Which of 12 crystals of space group Cmm2 has a formation energy of -2.88 eV/atom, within 0.09 eV/atom? To find out, we calculate the formation energy for one candidate after another with SevenNet-0+D3(BJ) in SevenNet.

Below is the volume per atom of every candidate as obtained in earlier calculations.

| candidate | volume per atom (Å³) |
|---|---|
| MgZn2CdTe2Se2 | 27.72 |
| Hf2SiSnO8 | 11.27 |
| Sc2ZnSe2S2 | 25.68 |
| HfSi2GeO8 | 9.49 |
| Zr2SnPbO8 | 13.25 |
| ZrSn2PbO8 | 13.05 |
| ZrHfTi2O8 | 11.66 |
| SiSnPb2O8 | 11.98 |
| ZrHfTi2Se8 | 24.11 |
| Zr2SiSnO8 | 11.53 |
| Ba3ZrTi2O9 | 13.85 |
| ZrHfTi2S8 | 20.81 |

Since earlier results for crystals of space group Cmm2 show that those with a larger volume per atom mostly have a higher formation energy, we let the volume per atom guide which candidate comes next.

For Zr2SiSnO8, the first candidate, the calculation yields -2.73 eV/atom.

Because the result is too high, we choose Hf2SiSnO8 next, whose volume per atom of 11.27 Å³ is smaller. Its value is -2.86 eV/atom.

This is the crystal we were looking for, so the search ends here, after two runs.